Task: find the thickness of a film with (110) faces at which the band gap of AlAs (zinc blende) reaches 1.93 eV, within 0.05 eV. Each trial is a PBEsol calculation in CP2K. Structures were not relaxed with the method used here but earlier, with r2SCAN. Runs can only be set up at the following settings: 4, 8, 12.1 and 16.1 Å.

The first run, at 12.1 Å, gives 0.94 eV. Next, to find out which way to move from a value that is too low, we run at 4 Å: 1.92 eV. With this, the result is within the tolerance and we stop after two runs.